Calculations with PBE+D3(BJ) in Quantum ESPRESSO show at which biaxial strain in the (0001) plane the volume per atom of Te (P3_221) comes to 32.561 Å³, within 0.080 Å³. Only the settings -2, -1, 0, +1 and +2 % are available for runs.

A first run at 0 % gives 31.765 Å³.

A value that is too low calls for a change of setting. Since stretching a crystal usually gives it more volume, the change went toward +2 %. This gave 32.532 Å³.

This meets the target of 32.561 Å³ within the tolerance. The search ends after two runs.